Finding the biaxial strain in the (001) plane for a set minimum direct gap in B2SbAs (P-4m2)

Here, PW91 calculations in FLEUR locate the biaxial strain in the (001) plane that gives B2SbAs (P-4m2) a minimum direct gap of 0.73 eV to within 0.04 eV. The calculations use crystal structures relaxed beforehand with another method, PBEsol. Runs are possible at 0, +1.2, +2.4 and +3.6 % only.

Starting at 0 %, the calculation gives 0.91 eV. The first result, from a setting at the end of the range, lies above the target. The remaining settings all lie on one side, and the search picks +1.2 % from them. This run returns 0.84 eV. The last two runs, joined by a straight line, point to about +3.1 %. The search takes +3.6 %, the nearest available, and obtains 0.46 eV. By a linear estimate from the last two runs, the target lies at about +1.9 %. At the nearest setting, +2.4 %, the result is 0.64 eV. The settings +1.2 % and +2.4 % are neighbours, and the target of 0.73 eV lies between their results, but neither result falls within the tolerance. The closest is +2.4 %, with 0.64 eV. A straight line between the two results reaches the target at about +1.9 %.